Finding the shear strain between [110] and [001] that gives AlB3N4 (P-43m) a target minimum direct gap

At which shear strain between [110] and [001] does the minimum direct gap of AlB3N4 (P-43m) come to 3.622 eV, within 0.010 eV? We answer this with PW91 calculations in PySCF 2.15.1. We take the crystal structures as relaxed with PBEsol and do not relax them again. Runs are available at 0, +1.12, +2.25 and +3.38 % and at no other setting.

A first calculation at 0 % gives 3.676 eV.

With the first run at an end setting already too high, the search continues in the one direction left open. It tries +2.25 % and obtains 3.551 eV.

The linear estimate from the last two runs points to about +1.0 %, so we run at +1.12 %, the closest available setting. It yields 3.616 eV.

This is within the tolerance, so the search ends.

All runs described so far appear below, listed in the order of execution.

| strain (%) | minimum direct gap (eV) |
|---|---|
| 0 | 3.676 |
| 2.25 | 3.551 |
| 1.12 | 3.616 |